## Search for the biaxial strain in the (001) plane that gives NiCu5 (C2/m) the wanted density

Calculations with PBEsol (Quantum ESPRESSO 7.5) were used to establish which biaxial strain in the (001) plane brings the density of NiCu5 (C2/m) to 9.662 g/cm³, with a tolerance of 0.020 g/cm³. Runs are restricted to -2, -1, 0, +1 and +2 %.

Starting at +2 %, the calculation yields 9.171 g/cm³. The value obtained so far is too low. Since stretching a crystal usually lowers its density, the next run uses 0 %, which gives 9.408 g/cm³. Joining the last two runs by a straight line gives an estimate of about -2.1 %, and the closest setting that can be used, -2 %, gives 9.653 g/cm³. This lies within the tolerance, so the search ends here.